At which biaxial strain in the (001) plane does the minimum direct gap of GeSn3O8 (C2/m) reach 1.10 eV, to within 0.04 eV? Calculations with PBEsol in VASP 6.6.1 answer the question. The available runs cover -3, -1.5, 0, +1.5 and +3 % and nothing in between.

Starting from 0 %, the calculation gives 0.88 eV. To see which way the value moves after a first result that is too low, we add a run at -3 % and obtain 1.40 eV.

Drawing a straight line through the last two points puts the target near -1.3 %. The closest setting we can use is -1.5 %, and it yields 1.12 eV. This lies close enough to the target to end the search.